The question is which biaxial strain in the (001) plane brings the volume per atom of MnAlInNi (P4/mmm) to 14.076 Å³, within 0.020 Å³. Calculations with PBEsol in VASP answer it. The set of possible settings is limited to 0, +1, +2 and +3 %.

At +3 %, the first result is 14.185 Å³. So far the result is too high. Since stretching a crystal usually gives it more volume, the next setting is +1 %. It gave 13.962 Å³. The linear estimate from the last two runs is about +2.0 %. The closest setting on offer is +2 %. The result is 14.077 Å³. This meets the target of 14.076 Å³ within the tolerance. The search stops after three runs.